# The pressure needed for a given mean nearest-neighbour distance of P (Pm-3m)

For P (Pm-3m), the task is to find the pressure at which the mean nearest-neighbour distance comes to 2.3880 Å, give or take 0.0030 Å. The runs were done with SCAN+rVV10 in VASP 6.6.1. Since the calculations can only be done at 0, 2.5, 5 and 10 GPa, the question really comes down to which of these settings gets closest.

At 0 GPa, the starting point, the result is 2.4221 Å. The current result is too high, and pressure usually brings the atoms closer together. Putting those two together, the next setting to try was 5 GPa. It gave 2.3871 Å. That is within the tolerance, so the search stops here.